## Finding the strain along [0001] under uniaxial stress that gives Ti2Al3PtRu4 (R3m) a target density

The aim of this search is to find the strain along [0001] under uniaxial stress at which the density of Ti2Al3PtRu4 (R3m) reaches 9.17 g/cm³, within 0.01 g/cm³. Each run is an r2SCAN calculation in VASP 6.6.1. Calculations are possible at -3, -1.5, 0, +1.5 and +3 %. Settings in between these values are not covered.

A first run is made at −3 %. It gives 9.41 g/cm³. The current result is too high. Since stretching a crystal usually lowers its density, the next setting is chosen on the side that corrects this, which is 0 %. It gives 9.29 g/cm³. The last two results define a straight line that reaches the target at about +3.0 %. Since the closest setting available is +3 %, the next run uses it and gives 9.16 g/cm³. This result is within the tolerance, so the search ends here.

Each run mentioned above is summarised in the table that follows, in the order it was made.

| strain (%) | density (g/cm³) |
|---|---|
| −3 | 9.41 |
| 0 | 9.29 |
| 3 | 9.16 |